**Determination of the pressure required for a target volume per atom in Ba2TaBiO6 (P4/mmm)**

The pressure at which the volume per atom of Ba2TaBiO6 (P4/mmm) reaches 16.16 Å³, within 0.07 Å³, was determined from PET-OMat-S calculations performed with UPET 0.3.1. No runs are possible at settings other than 0, 2.5, 5 and 7.5 GPa.

A first run at 2.5 GPa gave 16.01 Å³. The value obtained so far was too low. Since pressure lowers the volume per atom, the search moved to 0 GPa, which gave 16.34 Å³. No setting was found that meets the tolerance. The results for 0 GPa and 2.5 GPa, two neighbouring settings, lie on either side of 16.16 Å³. With 16.01 Å³, 2.5 GPa comes closest. Interpolating linearly between the two results gives an estimate of about 1.4 GPa.